Target: a density of 7.02 g/cm³ for Ni2SiGe (Pmn2_1), within 0.01 g/cm³, reached by adjusting the biaxial strain in the (001) plane. Method: PET-OMat-S, in UPET. Calculations are available only at the following settings: -2, -1, 0, +1 and +2 %.

Run 1 is made at 0 %. It gives 7.04 g/cm³. The present result is too high, and stretching a crystal usually lowers its density. This points to +1 % as the next setting. There the value comes out at 6.98 g/cm³. No available setting meets the target. The neighbouring settings 0 % and +1 % give results on either side of 7.02 g/cm³, yet both fall outside the tolerance. Of the two, 0 % comes closest at 7.04 g/cm³, and linear interpolation places the target at about +0.3 %.